At which biaxial strain in the (0001) plane does the density of Sc3GaO6 (R3) reach 4.535 g/cm³, within 0.010 g/cm³? r2SCAN calculations in VASP 6.6.1 answer this. Runs are possible at -2, -1, 0, +1 and +2 %, and at no other setting.

The first run, at 0 %, gives 4.439 g/cm³. The current result is too low. We use the fact that stretching a crystal usually lowers its density and choose -1 % as the next setting. This run gives 4.488 g/cm³.

A straight line through the last two runs reaches the target at about -2.0 %. The nearest available setting, -2 %, gives 4.537 g/cm³. With this run the target 4.535 g/cm³ is met within the tolerance. The search is complete after three runs.